This entry records a search among 10 single layers for one with an electron affinity of 2.6 eV, to within 0.1 eV. Candidates are calculated one after another using PW91 in GPAW. Prior to these calculations, all structures had been relaxed using PBEsol.

For each candidate, the band gap is available from earlier work and is summarised here.

```
candidate,band gap (eV)
WMoS4,1.8
InBr,2.4
Ti2Se3S,0.4
InCl,2.8
AgBiCl4,1.5
BiSbSe3,0.7
GeSnBi4S8,0.6
SnO,3.1
Zr2Se3S,0.9
InI,2.1
```

Earlier results for single layers show that those with a larger band gap mostly have a smaller electron affinity. This trend guides the choice of candidates here.

1. First, Ti2Se3S was calculated, giving 5.7 eV.
2. As the value is too high, the search moved to a larger band gap, choosing InBr (2.4 eV). The calculation gave 2.6 eV.

This identifies the crystal in question, and no further candidates were examined.